Among 13 crystals of space group Amm2, we look for one with an effective electron mass of 2.0 mₑ within 0.1 mₑ. The effective electron mass is calculated for one candidate at a time with r2SCAN in VASP. The crystal structures had been relaxed beforehand with a different method, PBEsol. Earlier calculations provide the band gap for every candidate. The following table collects these values.

```
candidate,band gap (eV)
BaTi2SnO6,1.9
La2YAlO6,3.3
NbTlPb2O6,1.6
MgZn2CdO4,1.1
MgZrHfO5,5.1
ZrHfPb2O6,2.6
SrHf2PbO6,3.9
Ba2BiSbCl2O4,3.5
MgCd3Se2S2,1.7
TaSbO5,1.8
Ba2SrTi3O9,2.5
ScNbPb2O6,3.0
Sr3ZrHfSnO9,4.6
```

Earlier results for crystals of space group Amm2 show that those with a larger band gap mostly have a larger effective electron mass. This guides the choice among the candidates.

1. The first calculation, for ScNbPb2O6, gives 1.1 mₑ.
2. The result is below the target. A larger band gap is chosen next: MgZrHfO5, with 5.1 eV, which gives 2.0 mₑ.

This crystal is the one that was sought. Its value matches the target of 2.0 mₑ within the tolerance.